This section determines the biaxial strain in the (001) plane for which Nb3W3C5 (Cm) attains a volume per atom of 11.62 Å³, to within 0.01 Å³, using SevenNet-l3i5 calculations in SevenNet. Runs can be carried out only at -1.6, -0.8, 0, +0.8 and +1.6 %, so the answer has to be found among these settings.

As a starting point, a run at +1.6 % yields 11.92 Å³. Stretching a crystal usually gives it more volume, as is known from physics. With the current value too high, this fixes the side on which the next setting lies, and +0.8 % was therefore run. Its result was 11.84 Å³.

A straight line through the last two results reaches the target at about -1.40 %. The nearest available setting is -1.6 %, which gives 11.63 Å³. With this result the target of 11.62 Å³ is met within the tolerance, and the search ends.